### Finding the biaxial strain in the (0001) plane that gives Ti (hcp) the wanted volume per atom

Question: which biaxial strain in the (0001) plane brings the volume per atom of Ti (hcp) to 17.1 Å³, within 0.1 Å³? We use AM05 calculations in VASP to find out. The available settings are -1.6, -0.8, 0, +0.8 and +1.6 %. No other values can be used.

The first run is at 0 %. It gives 16.7 Å³. So far the result is too low. We use a known fact here: stretching a crystal usually gives it more volume. This points to +0.8 %, which gives 16.9 Å³. A straight line through the last two runs reaches the target at about +1.60 %. The nearest available setting is +1.6 %. It gives 17.1 Å³. The result is within the tolerance. The search is done.

The following table gives each run from the steps above, in the order they were made.

```
strain (%),volume per atom (Å³)
0,16.7
0.8,16.9
1.6,17.1
```